The task is to find, among 16 films that contain arsenic, a crystal with an electron affinity of 4.250 eV within 0.080 eV. We calculate one candidate after another with PBE, using SIESTA 5.4.2. The crystal structures come from an earlier relaxation with PBEsol.

From earlier calculations, I already know the band gap of every candidate:

| candidate | crystal structure | film | band gap (eV) |
|---|---|---|---|
| GaAs(10-10) | wurtzite | 13.9 Å | 0.96 |
| Ga3Sb2As(11-20) | P3m1 | 8.5 Å | 0.79 |
| Al2Ga4SbAsP4(11-20) | – | 8 Å, As at the surface | 1.00 |
| AlGaAsP(010) | Pmc2_1 | 20.4 Å | 1.04 |
| AlIn4As2P3(11-20) | R3m | 6.2 Å | 0.59 |
| Ga3As2P(11-20) | P3m1 | 9.9 Å | 0.86 |
| AlGaAsN(11-20) | P3m1 | 3.6 Å | 2.28 |
| Al5As2P3(110) | – | 10 Å, As at the surface | 0.81 |
| Ga3InAs4(010) | Cm | 6.1 Å | 0.92 |
| LiAsSe2(010) | Cc | 13.5 Å | 0.67 |
| AlGaIn3As5(11-20) | R3m | 6.3 Å | 0.42 |
| Ga2SbAs(11-20) | R3m | 8.3 Å | 0.87 |
| Cd4As2S(11-20) | P3m1 | 11.1 Å | 0.61 |
| LiBeAs(100) | P4/nmm | 14.9 Å | 1.27 |
| Li2AlCuAs2(11-20) | R3m | 4.1 Å | 1.34 |
| RbCd4As3(11-20) | R-3m | 4.5 Å | 1.27 |

To choose the next candidate, I rely on earlier results for films that contain arsenic: those with a larger band gap mostly have a smaller electron affinity. For the first candidate, AlGaIn3As5(11-20), we obtain 4.503 eV. This is above the target, so we pick a crystal with a larger band gap next: AlIn4As2P3(11-20), with a band gap of 0.59 eV. It gives 4.533 eV. The result for AlIn4As2P3(11-20) moves away from the target, against the rule of thumb, so the band gap is not all that counts. We continue the search. With the result above the target, we turn to a larger band gap. The candidate Al5As2P3(110) has a band gap of 0.81 eV and gives 4.528 eV. To bring the result down, we look for a crystal with a larger band gap. Al2Ga4SbAsP4(11-20), at 1.00 eV, gives 4.016 eV. Drawing a straight line through the last two points, we find the target at a band gap of roughly 0.91 eV. We choose Ga3InAs4(010), whose band gap of 0.92 eV lies closest, and obtain 4.285 eV. The search stops here, after five runs, because this crystal meets the target closely enough.